## Finding the pressure at which HCl (I4mm) reaches a target band gap

To answer at which pressure the band gap of HCl (I4mm) reaches 5.231 eV within 0.050 eV, runs with r2SCAN+D3(BJ) in VASP 6.6.1 are carried out. Only the settings 0, 1, 2, 3 and 4 GPa were available for the runs.

With 3 GPa as the first setting, the result is 5.107 eV. Since the value is too low and one run alone cannot show the direction, a second run follows at 1 GPa, giving 5.618 eV. Choosing 2 GPa, which lies between 1 GPa and 3 GPa, where the target is bracketed, gives 5.334 eV. Between the neighbouring settings 2 GPa and 3 GPa, the results bracket the target of 5.231 eV without either falling inside the tolerance. The search therefore finds no suitable setting. Closest is 2 GPa, which gives 5.334 eV, and a straight line between the two results meets the target at about 2.5 GPa.